The biaxial strain in the (10-10) plane is to be found at which AlNiCu (P3m1) has a mean nearest-neighbour distance of 2.484 Å, within 0.002 Å. Calculations are done with PET-OMAD-S in UPET. No settings other than 0, +1.2, +2.4 and +3.6 % are available for runs.

The search begins at 0 %, which gives 2.455 Å. The value so far is too low. Since stretching a crystal usually moves its atoms apart, +2.4 % was run next. It gave 2.484 Å. The target of 2.484 Å is met within the tolerance. The search is complete after two runs.